**Matching the density of WN (WC type) to a target by changing the biaxial strain in the (11-20) plane**

At which biaxial strain in the (11-20) plane does the density of WN (WC type) reach 16.57 g/cm³, within 0.02 g/cm³? We answer this with PBEsol calculations in Quantum ESPRESSO 7.5. Only the settings -1.5, -1, -0.5 and 0 % can be used.

The search begins at 0 %, which gives 16.30 g/cm³.

The current result is too low. It is known that stretching a crystal usually lowers its density. This points to -0.5 %, which gives 16.40 g/cm³.

Drawing a straight line through the last two results gives about -1.35 %. At -1.5 %, the nearest setting, the result is 16.61 g/cm³.

The results at -1.5 % and -0.5 % bracket the target. We run at -1 % and get 16.51 g/cm³.

Between -1.5 % and -1 % there is no further setting to try. Their results enclose 16.57 g/cm³, yet neither is within the tolerance. The closer one is -1.5 %, at 16.61 g/cm³. A linear estimate places the target near -1.30 %.